**Worked example: which biaxial strain in the (11-20) plane yields the wanted volume per atom for AlGaIn2O6 (R3)**

Our target is a volume per atom of 11.59 Å³ for AlGaIn2O6 (R3), with a tolerance of 0.02 Å³. The quantity to vary is the biaxial strain in the (11-20) plane. Calculations are done with SevenNet-l3i5 in SevenNet. Only the settings 0, +1, +2 and +3 % are available for the calculations.

At +1 %, the calculation gives 11.34 Å³.

We have a value that is too low. It is known that stretching a crystal usually gives it more volume. That points the search toward +2 %. With +2 % we obtain 11.47 Å³.

A straight line through the last two runs reaches the target at about +2.9 %. The nearest available setting is +3 %. It gives 11.60 Å³.

We are done. The setting +3 % gives 11.60 Å³, which meets the target of 11.59 Å³. In total we needed three runs.